Which of the crystals that contain oxygen reaches the wanted minimum direct gap

The question here is which of 11 crystals that contain oxygen has a minimum direct gap of 1.57 eV, within 0.30 eV. The minimum direct gap was calculated with HISS in the unnamed plane-wave code, for one candidate at a time.

Before the search, the mean atomic mass of each candidate was already available. It is listed below.

```
candidate   structure  mean atomic mass (u)
TiO2         P4_2/mnm                  26.6
MgO2             Pa-3                  18.8
LuGaO3           R-3c                  58.5
MgSiO3           Cmcm                  20.1
AlGa2Cu3O6       C2/m                  37.8
Ca6SiGeO2      P4/mmm                  37.3
AlGa2Ag3O6       C2/m                  48.8
Cd2SeO          P-4m2                  79.9
BaSrPb2O6        Imm2                  73.5
Ba2GeO4        I4/mmm                  58.8
CdO         rock salt                  64.2
```

Earlier results for crystals that contain oxygen show that those with a higher mean atomic mass mostly have a smaller minimum direct gap. We use this to guide the choice of candidates.

Starting with AlGa2Cu3O6, we obtain a minimum direct gap of 3.84 eV.

This is above the target, so we turned to LuGaO3, whose mean atomic mass of 58.5 u is higher. Its result is 6.91 eV.

For LuGaO3, the value moved away from the target instead of toward it. Clearly the mean atomic mass is not the only factor, but the search goes on. Since the result is too high, we moved to a higher mean atomic mass and calculated Cd2SeO (79.9 u), obtaining 1.37 eV.

With 1.37 eV, the result for Cd2SeO is within the tolerance, and the search ends after three runs.